The task: find the biaxial strain in the (0001) plane at which ReMo3Se4S4 (P3m1) has a density of 7.128 g/cm³, to within 0.010 g/cm³. Each run is a PBE+D3(BJ) calculation in GPAW 26.7.0. Keep in mind that runs can be done at -2.25, -1.5, -0.75 and 0 % and nowhere in between.

The first run, at 0 %, gives 6.877 g/cm³.
Because stretching a crystal usually lowers its density, a value that is too low points to −1.5 %. That run gives 7.046 g/cm³.
A linear estimate from the last two runs points to about −2.23 %, so we run at −2.25 %, the closest setting, and get 7.130 g/cm³.
That is close enough to 7.128 g/cm³, so we stop.

For reference, the table gives every run in the order in which it was done.

| strain (%) | density (g/cm³) |
|---|---|
| 0 | 6.877 |
| −1.5 | 7.046 |
| −2.25 | 7.130 |